Among 11 crystals with the zinc-blende structure, we seek a crystal whose density equals 5.39 g/cm³ to within 0.10 g/cm³. Candidates are calculated one after the other with vdW-DF-C09, using SIESTA 5.4.2.

The following table lists the candidates together with the mean atomic mass of each, already known.

\begin{tabular}{lr}
\hline
candidate & mean atomic mass (u) \\
\hline
MgSe & 51.64 \\
TiC & 29.94 \\
GaSb & 95.74 \\
BeSe & 43.99 \\
InAs & 94.87 \\
AlN & 20.49 \\
InP & 72.90 \\
AlSb & 74.37 \\
AlP & 28.98 \\
BP & 20.89 \\
GaP & 50.35 \\
\hline
\end{tabular}

The selection relies on a trend found earlier for crystals with the zinc-blende structure: a higher mean atomic mass mostly accompanies a higher density.

The first calculation, for BeSe, yields a density of 4.24 g/cm³. Being below the target, the result points to a crystal with a higher mean atomic mass. For AlSb, with 74.37 u, the calculation gives 4.15 g/cm³. Contrary to expectation, the calculation for AlSb moves the result away from the target. The mean atomic mass is therefore not decisive by itself. The search is continued. Being below the target, the result points to a crystal with a higher mean atomic mass. For GaSb, with 95.74 u, the calculation gives 5.42 g/cm³. The crystal thus meets the target of 5.39 g/cm³, and no further candidate is examined.